**Matching a target effective hole mass within a set of crystals that contain indium**

The task is to pick, from 12 crystals that contain indium, a crystal whose effective hole mass is 0.08 mₑ, within 0.02 mₑ. The effective hole mass is computed with PBEsol in GPAW, one candidate after another. The table below lists the band gap of each candidate, as known from earlier calculations.

| candidate | band gap (eV) |
|---|---|
| InP (wurtzite) | 0.65 |
| InAg7S4 (C2/m) | 0.53 |
| Ba4Y2ScInSe10 (Cm) | 1.34 |
| RbInSe2 (R-3m) | 1.06 |
| LuScIn2N4 (P2/m) | 1.68 |
| Al3In2B3N8 (Pm) | 1.89 |
| In6AsP5 (Cm) | 0.42 |
| Li2In2SeS3 (C2) | 1.97 |
| YScAlInN4 (P2/m) | 1.43 |
| Al5InAs3P3 (P1) | 1.36 |
| Al3GaIn2Sb2As4 (C2) | 0.32 |
| Mg2InAgSe4 (I-42m) | 1.10 |

For crystals that contain indium, earlier results show that those with a larger band gap mostly have a larger effective hole mass. That helps decide which candidate to try next.

The first candidate, Al5InAs3P3, gives 0.27 mₑ.

That is too high, so the next candidate should have a smaller band gap: RbInSe2, with 1.06 eV. It gives 0.52 mₑ.

With RbInSe2 the value went the wrong way, contrary to the expected trend. The band gap clearly does not determine everything. Since the result is too high, I moved to a crystal with a smaller band gap, namely Al3GaIn2Sb2As4 (0.32 eV), which gives 0.08 mₑ.

So this is the one, and the search ends after three runs.